Progress report: searching crystals of space group Cm for a chosen effective hole mass

Among 12 crystals of space group Cm, we want one with an effective hole mass of 0.71 mₑ, accepting a deviation of up to 0.02 mₑ. The candidates are run one by one with LDA in CP2K. We start from the band gap of each candidate, which earlier calculations provide:

```
candidate     band gap (eV)
Al4SbAs3               1.09
ScAlGaInN4             1.80
ScSb3Te5Se             0.37
AlGa2In2As5            0.30
Y2Sc4InN7              0.40
AlCuI3Br               0.43
YAl3In2N6              1.63
Mg3Pb5Te6Se2           0.56
Al2GaBAs4              0.31
Si5PbC6                0.96
Si2GeSn3N8             1.42
Al2GaIn2P5             1.44
```

Among crystals of space group Cm, a larger band gap has mostly gone together with a larger effective hole mass in earlier results. That trend helps decide which candidate to try next. For the first candidate, AlGa2In2As5, the result is 0.06 mₑ. The target lies higher, so we went to a crystal with a larger band gap: Si2GeSn3N8, at 1.42 eV, which gives 0.71 mₑ. With this value inside the tolerance, the search is complete and this crystal is the answer.